**Finding the pressure that gives ReMo3Te4S4 (Pm) the wanted volume per atom**

For ReMo3Te4S4 (Pm), I look for the pressure that brings the volume per atom to 21.502 Å³, with a tolerance of 0.040 Å³. Each run is a rev-vdW-DF2 calculation in CP2K. I can only run the calculation at the following settings: 0, 0.5, 1 and 2 GPa.

At 0 GPa the calculation gives 21.766 Å³. My result is too high at this point. Since pressure lowers the volume per atom, the next setting should be 1 GPa. It gives 21.309 Å³. From the last two runs, a straight line suggests about 0.58 GPa. I take 0.5 GPa, the nearest available setting, which gives 21.524 Å³. That meets the tolerance, and the search is complete.

Here, in the order in which I made them, are all the runs discussed so far.

| pressure (GPa) | volume per atom (Å³) |
|---|---|
| 0 | 21.766 |
| 1 | 21.309 |
| 0.5 | 21.524 |